At which biaxial strain in the (100) plane does the band gap of HfPtS4 (P2/m) reach 1.141 eV, give or take 0.006 eV? Calculations with HSE03 in VASP can answer that. These calculations start from structures that had already been relaxed with another method, PBE+D3(BJ). Results can be obtained for -0.75, 0, +0.75 and +1.5 % and nothing in between.

We start at +1.5 % and get 1.083 eV.

The opening run sat at one end of the range of settings, and its value was too low. With only one direction left to explore, we move to +0.75 %, which produces 1.144 eV. This meets the target of 1.141 eV within the tolerance, so no further runs are needed. In all, the search took two runs.